### Finding the biaxial strain in the (0001) plane that gives Pt2TeSe3 (P3m1) the density we want

Suppose we want the density of Pt2TeSe3 (P3m1) to be 9.79 g/cm³, give or take 0.02 g/cm³. What biaxial strain in the (0001) plane is needed? Calculations with rev-vdW-DF2, using VASP, will tell us. We are limited to a fixed set of settings here, namely -2.4, -1.6, -0.8 and 0 %, so no other values can be chosen.

We begin at 0 %, which gives 9.47 g/cm³. With the value currently too low, we can use the fact that stretching a crystal usually lowers its density. This points us to -1.6 %, which gives 9.68 g/cm³. The last two runs define a straight line, which crosses the target near -2.44 %. The closest setting on offer is -2.4 %. It gives 9.78 g/cm³. That is close enough to the target of 9.79 g/cm³, and we can stop.